Reaching a target mean nearest-neighbour distance in FePdAs2Se2 (P2_1) by varying the pressure

The question addressed by these PBEsol calculations in GPAW 26.7.0 is at which pressure the mean nearest-neighbour distance of FePdAs2Se2 (P2_1) equals 2.319 Å, within a tolerance of 0.002 Å. Only the settings 0, 2.5, 5, 7.5 and 10 GPa were available for the runs.

At 5 GPa, the first calculation gives a value of 2.330 Å. At this point the result is too high. It is known that pressure usually brings the atoms closer together. This points the search toward 7.5 GPa, where the value is 2.318 Å.

That value is close enough to the target of 2.319 Å, and no further runs are needed. Between the runs, the value would equal 2.319 Å exactly at roughly 7.29 GPa, by interpolation.